Calculations with rVV10 in the unnamed code were used to establish the pressure at which AlB3N4 (R3m) attained a band gap of 0.440 eV, with a tolerance of 0.010 eV. The grid of settings comprised 0, 0.5, 1 and 1.5 GPa only.

The search began at 0 GPa, where the value was 0.353 eV. A value that was too low came from the first run, which used an extreme setting. The remaining settings all lay on one side, so 0.5 GPa was taken next, with a result of 0.416 eV.

The change was in the right direction but insufficient. Continuing to 1 GPa gave 0.476 eV. Between 0.5 GPa and 1 GPa, two adjacent settings, the results enclosed the target of 0.440 eV, but neither came within the tolerance. The closer of the two was 0.5 GPa, which gave 0.416 eV. By linear interpolation, the target would be reached at about 0.70 GPa.

All runs described above are listed in the table below in the order in which they were performed.

```json
[
  {"pressure (GPa)": 0, "band gap (eV)": 0.353},
  {"pressure (GPa)": 0.5, "band gap (eV)": 0.416},
  {"pressure (GPa)": 1, "band gap (eV)": 0.476}
]
```